Which biaxial strain in the (11-20) plane gives Al2AsP (P3m1) a minimum direct gap of 1.482 eV within 0.030 eV? Calculations with PBEsol in VASP answer this. The accessible settings are limited to -4.5, -3, -1.5 and 0 %.

The first run, at 0 %, gives 1.789 eV.

Too high a value from the first run, made at the outermost setting, leaves one side to search. Running −1.5 % next yields 1.654 eV.

A straight line through the two latest results crosses the target at roughly −3.4 %. With −3 % as the nearest available setting, the run gives 1.474 eV.

This is within the tolerance, so the search ends after three runs.